### Matching a target surface energy within films that contain indium

The question is which of 15 films that contain indium has a surface energy of 0.92 J/m², within 0.06 J/m². The surface energy is calculated with PET-OMAD-S+D3(BJ) in UPET, one candidate at a time.

The following table gives, for each candidate, the mean nearest-neighbour distance obtained in earlier calculations.

| candidate | crystal structure | film | mean nearest-neighbour distance (Å) |
|---|---|---|---|
| Al2GaIn2As5(11-20) | R3m | 8.3 Å | 2.483 |
| AlGaInAs3(010) | Imm2 | 8.2 Å | 2.467 |
| CuInS2(110) | I-42d | 5.8 Å | 2.265 |
| AlInO3(10-10) | P6_3/mmc | 8.5 Å | 1.902 |
| AlIn2SbAs2(100) | Imm2 | 8.7 Å | 2.563 |
| YSc2In2N5(010) | Imm2 | 4.7 Å | 2.207 |
| GaInO3(11-20) | R3c | 7.9 Å | 1.949 |
| In2S3(11-20) | R-3 | 9.7 Å | 2.463 |
| Ga4InSb5(11-20) | R3m | 8.8 Å | 2.642 |
| AlGaInP3(11-20) | P3m1 | 4.0 Å | 2.329 |
| Ga3InN4(010) | Cm | 6.5 Å | 1.906 |
| InAlN2(100) | Pna2_1 | 8.6 Å | 1.891 |
| GaInN2(11-20) | P3m1 | 5.1 Å | 1.936 |
| YScInN3(11-20) | P3m1 | 6.7 Å | 2.136 |
| In5SbAs4(11-20) | R3m | 6.6 Å | 2.636 |

The choice is guided by earlier results for films that contain indium, in which the surface energy mostly falls as the mean nearest-neighbour distance rises.

1. The first candidate is Ga3InN4(010), with a calculated surface energy of 1.97 J/m².
2. Since the result lies above the target, the next candidate should have a larger mean nearest-neighbour distance. The crystal AlGaInP3(11-20), with 2.329 Å, gives 0.93 J/m².

The answer is therefore AlGaInP3(11-20), with 0.93 J/m², found in two runs.